The question addressed was which of 10 crystals of space group P3m1 attains an elastic constant C33 of 162.3 GPa, within 10.0 GPa. The elastic constant C33 was calculated successively for single candidates, using PBE with VASP 6.6.1. From earlier calculations, the following values of mean nearest-neighbour distance are available for the candidates.

```
candidate   mean nearest-neighbour distance (Å)
AlGa2P3                                    2.38
Zn3SeS2                                    2.38
GaIn2As3                                   2.58
Mg3Zn2CdO6                                 2.01
AlGa2N3                                    1.94
K2Pb2SbP                                   3.06
Al2GaSb3                                   2.69
ZnCd2HgSe4                                 2.62
Ga2SbP                                     2.47
AlGaB2N4                                   1.66
```

For crystals of space group P3m1, it was found earlier that the elastic constant C33 is mostly lower where the mean nearest-neighbour distance is larger. This trend is used in selecting candidates.

The calculations began with ZnCd2HgSe4, whose elastic constant C33 came out as 83.4 GPa. Since the last result was too low, a candidate with a smaller mean nearest-neighbour distance was taken. For Ga2SbP (2.47 Å), 130.3 GPa was obtained. A result below the target was obtained, so AlGa2P3 was selected, having a smaller mean nearest-neighbour distance of 2.38 Å. The calculation gave 162.9 GPa. This crystal is therefore the one that was sought, and the search is ended.